# A target mean nearest-neighbour distance among crystals of space group Pm-3

The question here is which of 12 crystals of space group Pm-3 has a mean nearest-neighbour distance of 2.4063 Å, within 0.0100 Å. We calculate the mean nearest-neighbour distance for one candidate at a time, using MACE-MPA-0 in MACE 0.3.16. Below are the candidates together with their known mean atomic mass.

\begin{tabular}{lr}
\hline
candidate & mean atomic mass (u) \\
\hline
Ti6AuIr & 85 \\
Ta6GaGe & 154 \\
Nb6GaPb & 104 \\
V6NiCu & 53 \\
V6PtSi & 66 \\
Ti6CuIr & 68 \\
AlPtW6 & 166 \\
Nb6ZnSn & 93 \\
Nb6GaGe & 87 \\
V6GaGe & 56 \\
CoCuMo6 & 87 \\
Ti6GaPb & 71 \\
\hline
\end{tabular}

Earlier results for crystals of space group Pm-3 show that those with a higher mean atomic mass mostly also have a larger mean nearest-neighbour distance. We used this to guide the choice of candidates.

First we calculate Ti6CuIr and obtain 2.5399 Å.

To bring the value down, we take V6GaGe, which has a lower mean atomic mass (56 u). This gives 2.4070 Å.

This crystal therefore meets the requirement, which completes the search after two runs.